### Dependence of the mean nearest-neighbour distance of TaSeS (single layer) on biaxial strain in its plane

Calculations with SevenNet-0 in SevenNet were used to establish at which biaxial strain in its plane the mean nearest-neighbour distance of TaSeS (single layer) comes to 2.541 Å, with a tolerance of 0.001 Å. Calculations are available only at 0, +1, +2 and +4 %.

Starting at 0 % gave 2.530 Å. It is known that stretching a crystal usually moves its atoms apart. Because the current value is too low, +1 % was chosen next, and it yielded 2.535 Å. Joining the last two results by a straight line puts the target at roughly +2.2 %. At +2 %, the nearest available setting, the result was 2.541 Å. The required value of 2.541 Å is reproduced within the tolerance. No further settings were tried.